Goal: find the strain along [001] under uniaxial stress that gives La2LuAlO6 (C2/m) an effective hole mass of 1.409 mₑ, to within 0.005 mₑ. Each run is an r2SCAN calculation in VASP 6.6.1. We can only run the calculations at -1.6, -0.8, 0, +0.8 and +1.6 %.

Starting at 0 % yields 1.381 mₑ. That is too low. We need a second point to see the trend and choose +0.8 %. The result is 1.361 mₑ.

From the last two runs, a straight line hits the target at roughly -1.12 %. At -0.8 %, the closest setting, the result is 1.407 mₑ. This lies within the tolerance of the target. The search took three runs.